### Biaxial strain in the (001) plane as a control on the strain normal to the plane of HfTi2NbSi4 (Pmmm)

I now ask what biaxial strain in the (001) plane brings the strain normal to the plane of HfTi2NbSi4 (Pmmm) to 2.1 %, allowing a tolerance of 0.2 %. To find out, I carried out a series of PBEsol calculations in VASP 6.6.1. Calculations are available only at the following settings: -2, -1, +1 and +2 %.

At +2 %, the starting point, the result is -2.0 %. The value so far is too low. Since a crystal that is stretched in a plane usually gets thinner across it, I move to -1 %, which gives 1.0 %.

Drawing a straight line through the two most recent points, I expect the target at about -2.1 %. The nearest setting I can use is -2 %, giving 2.0 %. The result falls within the tolerance, and three runs were enough to reach it.

The table below lists all the runs described above, in the order in which I made them.

```
strain (%)  normal strain (%)
2                        -2.0
-1                        1.0
-2                        2.0
```